The Young's modulus of crystals that contain gallium: locating a target value

Calculations with PET-OMAD-S in UPET 0.3.1 are used to search 10 crystals that contain gallium for one with a Young's modulus of 78 GPa, within 1 GPa. Only one candidate is calculated at a time.

The table below lists the formation energy of the candidates, taken from earlier calculations.

| candidate | formation energy (eV/atom) |
|---|---|
| AlGa2In3As6 (Cm) | -0.255 |
| Al2Ga3Sb4As (Imm2) | -0.154 |
| Ga2InAsP2 (I-4m2) | -0.292 |
| Ga2In2SbP3 (Cmm2) | -0.190 |
| ScAl6GaN8 (Pm) | -1.382 |
| Al2GaSb2N (Imm2) | -0.200 |
| Al3Ga3SbAs3P2 (Cm) | -0.351 |
| GaAlSb2 (R-3m) | 0.031 |
| Al4GaSb4As (Cm) | -0.156 |
| GaCu2BTe4 (I-4) | -0.014 |

The selection is guided by earlier results for crystals that contain gallium, in which a higher formation energy mostly accompanies a lower Young's modulus. For Al4GaSb4As, taken first, the Young's modulus comes out as 75 GPa. The value lies below the target. A candidate with a lower formation energy is therefore needed, and Ga2In2SbP3, with -0.190 eV/atom, is calculated, giving 78 GPa. Since the target of 78 GPa is met within the tolerance, this crystal is taken as the answer.